In this example we ask which of 11 crystals of two elements has an electronic permittivity of 1.817, within 0.100. The electronic permittivity is calculated for one candidate at a time, using PBEsol in Quantum ESPRESSO. Before these calculations were made, the structures were relaxed with PBE.

For each candidate, the band gap is known from earlier calculations and is shown below.

| candidate | structure | band gap (eV) |
|---|---|---|
| Li2S | antifluorite | 3.2 |
| TiO2 | Fd-3m | 3.2 |
| BeF2 | P3_121 | 8.2 |
| ZrO2 | I4_1/amd | 3.8 |
| BeO | wurtzite | 7.3 |
| LiCl | wurtzite | 5.7 |
| MgF2 | rutile | 6.7 |
| BN | wurtzite | 5.0 |
| La2O3 | P-3m1 | 3.8 |
| PbF2 | fluorite | 4.3 |
| AlAs | zinc blende | 1.4 |

To choose among the candidates, we can draw on earlier results for crystals of two elements. In these, crystals with a larger band gap mostly have a lower electronic permittivity. The first candidate is MgF2, with a calculated electronic permittivity of 2.031. The result exceeds the target. Following the rule of thumb, we move to a larger band gap and calculate BeO, whose band gap is 7.3 eV. The result is 3.122. The value for BeO lies further from the target than before, so the band gap cannot be the only consideration. We nevertheless continue with the search. Since the value is too high, the next candidate should have a larger band gap. We take BeF2 (8.2 eV) and find 1.799. This crystal therefore meets the target of 1.817, and the search is complete. It took three runs.